This work finds, by CHGNet 0.3.0 calculations with the chgnet package, the strain along [110] under uniaxial stress for which the density of Ba2TaFeO6 (P4/mmm) equals 7.254 g/cm³ to within 0.005 g/cm³. Runs are available at -4.5, -3, -1.5 and 0 % and at no intermediate values.

A first calculation at -1.5 % returns 7.290 g/cm³.

The value so far is too high. Since stretching a crystal usually lowers its density, the next run uses 0 % and gives 7.254 g/cm³. This lies within the tolerance of the target, so the search ends after two runs.